The aim is to find which of 14 point defects in crystals that contain tin has a substitution energy of 2.50 eV, within 0.06 eV. The substitution energy is calculated for one candidate at a time with optB88-vdW in CP2K 2026.2.

For each candidate, the change in volume per atom from earlier calculations is given below.

| candidate | crystal structure | defect | change in volume (%) |
|---|---|---|---|
| YNbNi2Sn2 | R3m | Ba-doped, cell of 24 atoms | 4.262 |
| HfTiSn2S8 | Cm | Bi-doped, cell of 24 atoms | 1.511 |
| BaSnS2 | P2_1/c | Sr-doped, cell of 32 atoms | -1.204 |
| Sn2TeS3 | P3m1 | As-doped, cell of 24 atoms | -0.714 |
| PtSnS4 | P-3m1 | Sb-doped, +2% biaxial strain in the (0001) plane, cell of 24 atoms | 0.171 |
| SnSb2Te4 | R-3m | Se-doped, cell of 28 atoms | -0.969 |
| Si2GeSn | P3m1 | Bi-doped, cell of 32 atoms | 1.202 |
| SnC | wurtzite | Al-doped, cell of 36 atoms | -1.477 |
| K2SnAs2S6 | P-3 | Cd-doped, cell of 33 atoms | 0.274 |
| BaAu2SnS4 | C222_1 | Bi-doped, cell of 32 atoms | 0.314 |
| PtSnSe4 | P-3m1 | Sb-doped, cell of 24 atoms | -0.072 |
| NbSnSe2S2 | P3m1 | Ta-doped, cell of 24 atoms | -0.013 |
| Ge2SnTe2Se | P3m1 | Ga-doped, cell of 24 atoms | -0.533 |
| SiGe2Sn | R3m | Ga-doped, cell of 28 atoms | 0.164 |

Earlier results for point defects in crystals that contain tin show that those with a larger change in volume per atom mostly have a higher substitution energy. This guides the choice of the next candidate. The first calculation, for Sr-doped BaSnS2, yields a substitution energy of 0.07 eV. To bring the value up, Bi-doped HfTiSn2S8 is calculated next, with a larger change in volume per atom of 1.511 %. It yields 0.58 eV. Below target. Next is Ba-doped YNbNi2Sn2, chosen for its larger change in volume per atom (4.262 %), with the result 2.46 eV. The result matches the target of 2.50 eV within the tolerance, so this crystal is the one sought.